## Screening crystals of space group I-4m2 that contain germanium for a chosen bulk modulus

Goal: among 9 crystals of space group I-4m2 that contain germanium, find one whose bulk modulus is 92 GPa within 5 GPa. Calculations use SevenNet-0 in SevenNet 0.13.0, one crystal at a time.

Earlier calculations give the formation energy of each candidate. They are listed below.

```
candidate	formation energy (eV/atom)
Sc2GeTe4	-0.85
ZrHfGe2O8	-2.57
SiGe	0.29
Cu4SiGeO8	-1.21
Hf2SiGeO8	-2.92
Ti2SiGeO8	-2.50
YTaSiGeO8	-2.65
Zr2SiGeO8	-2.81
SiGeSn2O8	-1.84
```

Among crystals of space group I-4m2 that contain germanium, formation energy and bulk modulus mostly move in opposite directions: a higher formation energy tends to mean a lower bulk modulus. This guides our choice.

We start with Zr2SiGeO8, which gives 193 GPa.

Too high. Next is Sc2GeTe4, whose formation energy is higher, at −0.85 eV/atom. The result is 39 GPa.

From the last two results, a straight line gives about −1.52 eV/atom for the formation energy. We take Cu4SiGeO8 (−1.21 eV/atom) and get 77 GPa.

The value is below the target. We move to a lower formation energy and try SiGeSn2O8 (−1.84 eV/atom), which gives 184 GPa.

Across four runs, the search did not reach its goal. The data and the guiding rule place the wanted formation energy between −1.84 eV/atom and −1.21 eV/atom. There is no untried candidate in that interval. The nearest value was 77 GPa, for Cu4SiGeO8.